# Adjusting the biaxial strain in the (0001) plane to set the density of Al2SeS (P3m1)

The target is a density of 2.978 g/cm³ for Al2SeS (P3m1), with a tolerance of 0.007 g/cm³. We vary the biaxial strain in the (0001) plane and calculate each setting with PBE+D3(BJ) in VASP. The choice is limited to -0.8, 0, +0.8 and +1.6 %. Runs at other settings are not possible.

At 0 %, the first calculation gives 2.994 g/cm³. The result so far is too high, and stretching a crystal usually lowers its density. On that basis the search continues with +1.6 %, which returns 2.926 g/cm³. The target lies between the results at 0 % and +1.6 %, so we try +0.8 %, which lies between them. It gives 2.960 g/cm³. The search ends without a match. The target of 2.978 g/cm³ falls between the results for 0 % and +0.8 %, which are neighbours among the available settings, yet both miss it by more than the tolerance. Of the two, 0 % comes closest at 2.994 g/cm³. Interpolating linearly, the target would be reached at about +0.38 %.

The following table gathers the runs described so far, in the sequence in which they were made.

\begin{tabular}{lr}
\hline
strain (\%) & density (g/cm³) \\
\hline
0 & 2.994 \\
1.6 & 2.926 \\
0.8 & 2.960 \\
\hline
\end{tabular}